In this search, the setting that changes is the strain along [010] under uniaxial stress, and the goal is a volume per atom of 29.885 Å³ for Cd4Te2SeS (Pm), within 0.010 Å³. All runs use Stillinger-Weber in LAMMPS 22 Jul 2025. The calculations can only be carried out at a fixed set of settings, namely -0.5, 0, +0.5 and +1 %.

At 0 %, the starting point, the result is 29.928 Å³. The value so far is too high. Since stretching a crystal usually gives it more volume, the next setting to try is -0.5 %, on the side this points to. It gives 29.858 Å³. The target of 29.885 Å³ falls in the gap between two neighbouring settings, -0.5 % and 0 %. Both results stay outside the tolerance, so no setting qualifies. The best available is -0.5 %, giving 29.858 Å³, while a straight-line estimate between the two points to about -0.31 %.